Selecting crystals that contain titanium by phonon-limited resistivity at 300 K

Calculations with PBEsol in the unnamed plane-wave code, done one candidate at a time, are used to find which of 14 crystals that contain titanium has a phonon-limited resistivity at 300 K of 18.69 μΩ cm within 1.00 μΩ cm. Below, the Drude plasma energy of each candidate is given as found in earlier calculations.

```
candidate,Drude plasma energy (eV)
TiWN (Pmn2_1),4.664
TiTaN2 (P-3m1),4.982
TiNiWMo (F-43m),4.738
TiNbAl2 (I4/mmm),4.733
TiTaC2 (P4/mmm),6.286
ZrTiN (P4/nmm),4.759
TiAl2Co (P4/mmm),4.444
TiNbAl2 (I-4m2),3.816
TiVB2 (P4/mmm),5.957
TiTa2W (Heusler),7.845
Zr2TiIn (P4/mmm),4.225
TiTaCN (P4/mmm),7.603
Zr2Ti2SiGe (P4mm),3.543
ZrTi2N3 (P-3m1),7.088
```

Earlier results for crystals that contain titanium show that those with a higher Drude plasma energy mostly have a lower phonon-limited resistivity at 300 K. This guides the choice among the candidates.

The search opens with TiNiWMo, whose phonon-limited resistivity at 300 K comes out as 48.28 μΩ cm. Too high a value calls for a higher Drude plasma energy. The candidate TiTa2W, with 7.845 eV, is calculated next and gives 18.41 μΩ cm. This is the crystal the search was looking for, found after two runs.